Selecting among crystals that contain cadmium by effective electron mass

Which of 13 crystals that contain cadmium has an effective electron mass of 0.39 mₑ, within 0.01 mₑ? To answer this, the candidates are calculated one at a time with PBEsol in VASP 6.6.1.

The following table collects known values. It lists the minimum direct gap of each candidate, as found in earlier calculations.

| candidate | structure | minimum direct gap (eV) |
|---|---|---|
| MgCdSeS | Pmm2 | 1.579 |
| Cd3TeSeS | Imm2 | 0.439 |
| Mg3Zn2CdS6 | P3m1 | 1.903 |
| Cs2CdPbCl6 | P4/mmm | 2.317 |
| Cd2SeS | I2_12_12_1 | 0.704 |
| MgZn2CdSe4 | Amm2 | 1.191 |
| ZnCdC2O6 | R-3 | 4.036 |
| MgBeCd2S4 | P3m1 | 1.696 |
| Be5CdSe6 | P3m1 | 1.421 |
| Mg3Cd4Te6Se | Cm | 1.203 |
| SrCdSn2O6 | R3 | 1.785 |
| Mg3Zn3Cd2Se8 | Cmm2 | 1.419 |
| Na6CdBr8 | Fm-3m | 3.325 |

The choice is guided by earlier results. For crystals that contain cadmium, those with a larger minimum direct gap mostly show a larger effective electron mass. First, Mg3Zn2CdS6 is calculated. The result is 0.19 mₑ. Since this is too low, Na6CdBr8 is chosen next. Its minimum direct gap, 3.325 eV, is larger. It gives 0.38 mₑ. This crystal fits. Two runs were made in all.